The question is which of 10 crystals of space group I-42d has a band gap of 2.13 eV, to within 0.10 eV. Candidates are calculated one after the other with PBE in Quantum ESPRESSO 7.5. The atomic positions and cell shapes had been optimised with PBEsol in advance. The mean atomic mass of each candidate needs no new calculation. It is given in the table below.

| candidate | mean atomic mass (u) |
|---|---|
| InCuSe2 | 84.08 |
| GaCuS2 | 49.35 |
| Hf2SiN4 | 63.01 |
| AlInAs2 | 72.91 |
| AlCuS2 | 38.66 |
| ZnSnAs2 | 83.48 |
| Si2SnC | 46.72 |
| SiO2 | 20.03 |
| MgSiN2 | 20.10 |
| HgCdTe2 | 142.05 |

Earlier results for crystals of space group I-42d show that the mean atomic mass and the band gap mostly move in opposite directions. This trend guides the choice of candidates.

InCuSe2 is calculated first. The result is 0.00 eV.

This result is too low. A crystal with a lower mean atomic mass is taken next. This is Si2SnC, with a mean atomic mass of 46.72 u, and it gives 0.00 eV.

Too low a value calls for a lower mean atomic mass. The candidate SiO2, with 20.03 u, is calculated next and gives 5.83 eV.

Drawing a straight line through the two latest results gives a mean atomic mass of roughly 36.97 u. Among those left, AlCuS2 lies nearest, at 38.66 u. It yields 1.79 eV.

Since the result is too low, a candidate with a lower mean atomic mass is chosen. MgSiN2 has a mean atomic mass of 20.10 u and gives 3.52 eV.

The search ends without a match. The results so far and the rule that guided the search put the mean atomic mass of the wanted crystal between 20.10 u and 38.66 u. None of the untried candidates falls in that range. The closest result was that of AlCuS2, at 1.79 eV.